**Finding a crystal with a given elastic constant C44 among crystals of three elements**

The aim was to find, among 14 crystals of three elements, a crystal with an elastic constant C44 of 16.65 GPa within 4.00 GPa. Calculations used SevenNet-0 in SevenNet, one candidate after another.

We list below the volume per atom of each candidate. The values come from earlier calculations.

| candidate | structure | volume per atom (Å³) |
|---|---|---|
| YGaPb | P-62m | 25.1 |
| Ca3SnSe | Pm-3m | 31.9 |
| MnNi2Pd | I4/mmm | 12.9 |
| Ca2NF | P-3m1 | 16.1 |
| BeNiPt2 | P4/mmm | 12.8 |
| Ga5SbAs4 | R3m | 24.9 |
| Ca2PbF6 | P-3m1 | 15.2 |
| TaNbCo4 | F-43m | 12.8 |
| Zn3BeS4 | P3m1 | 18.9 |
| MnAl3Ni4 | Im-3m | 12.1 |
| CdSnO3 | R3c | 13.0 |
| W3Mo2C5 | P-6m2 | 10.5 |
| Zn4CdS5 | I-4m2 | 21.3 |
| TaNbC2 | P-6 | 12.3 |

The choice of candidates followed a trend from earlier results for crystals of three elements. In these, the elastic constant C44 mostly falls as the volume per atom rises. The first candidate is TaNbCo4. Its elastic constant C44 is 66.62 GPa. The value is too high. The next candidate, Zn4CdS5, has a larger volume per atom of 21.3 Å³ and gives 35.81 GPa. A linear estimate places the target near a volume per atom of 26.6 Å³. The closest remaining candidate is YGaPb, with 25.1 Å³, which gives 6.97 GPa. A straight line through the last two results points to a volume per atom near 23.8 Å³. The nearest candidate left is Ga5SbAs4 (24.9 Å³), and it gives 17.91 GPa. Its value matches 16.65 GPa within the tolerance, so this crystal is the one we looked for.